## Screening crystals that contain hafnium by minimum direct gap

This part looks for a crystal among 9 crystals that contain hafnium whose minimum direct gap is 1.071 eV, with a tolerance of 0.070 eV. Candidates are calculated one after the other with PBE+D3(BJ), using VASP. The table below lists the formation energy of each candidate, taken from earlier calculations.

| candidate | structure | formation energy (eV/atom) |
|---|---|---|
| HfTiI8 | C2 | −1.15 |
| HfSnI8 | P2 | −0.93 |
| ZrHfSeS3 | Pm | −1.59 |
| ZrHfCl4F4 | P2 | −2.77 |
| ZrHf4Se8S2 | P-3m1 | −1.41 |
| ZrHfS4 | C2/m | −1.68 |
| ZrHf3SeS7 | Cm | −1.64 |
| HfTiN2Cl2 | Pmm2 | −1.76 |
| ZrHf3N4Cl4 | Cm | −1.98 |

Earlier results for crystals that contain hafnium show that those with a higher formation energy mostly have a lower value of the minimum direct gap. This was used to guide the choice of candidates. For the first candidate, HfSnI8, the calculated minimum direct gap is 0.590 eV. The result lies below the target, so HfTiI8 is tried next, as its formation energy is lower (−1.15 eV/atom). It gives 1.038 eV. This result is close enough to the target of 1.071 eV, so the search ends with this crystal after two runs.